Target band gap within a set of crystals that contain boron

The aim is to find which of 14 crystals that contain boron has a band gap of 1.64 eV, to within 0.10 eV. The band gap is calculated for one candidate at a time with HSE06 in VASP. Structural relaxation was carried out separately, with PBEsol, before the present calculations were run. Each candidate's mean atomic mass is known beforehand and is given in the table below.

| candidate | structure | mean atomic mass (u) |
|---|---|---|
| Pb3BPO3 | P6_3/mmc | 88.9 |
| GaB3P4 | P-43m | 28.3 |
| AlBAsN | P3m1 | 31.7 |
| MgB2C2 | P-3m1 | 14.0 |
| AlB3As4 | P-43m | 44.9 |
| B2BiAs | P-4m2 | 76.4 |
| Sc3PbB | Pm-3m | 70.6 |
| InBSbN | R3m | 65.3 |
| AlB4P4N | R3m | 20.8 |
| In2BSb3 | I-4m2 | 101.0 |
| B6As | R-3m | 20.0 |
| NaAl2Ag3B2S8 | C2 | 42.4 |
| Mg3BN3 | P4/mmm | 18.0 |
| AlBSbN | R3m | 43.4 |

Among crystals that contain boron, a higher mean atomic mass has mostly gone with a smaller band gap in earlier results. This trend is used to choose which candidate to try.

1. The search starts with B6As, which gives 3.44 eV.
2. Since the result is above the target, InBSbN is chosen next for its higher mean atomic mass of 65.3 u. Its result is 0.00 eV.
3. Drawing a straight line through the two latest results gives a mean atomic mass of about 43.7 u. AlBSbN, with 43.4 u, is the nearest of those remaining and gives 0.00 eV.
4. The value falls short of the target, so the next candidate should have a lower mean atomic mass. AlB4P4N, at 20.8 u, gives 1.87 eV.
5. Linear estimate from the last two results: mean atomic mass about 23.6 u. Closest remaining candidate: GaB3P4, at 28.3 u. Result: 1.10 eV.

On the basis of the search rule and the values obtained, the required mean atomic mass lies between 20.8 u and 28.3 u. None of the candidates not yet calculated has a mean atomic mass in this interval, and the search therefore stops here. The nearest value obtained was 1.87 eV, for AlB4P4N.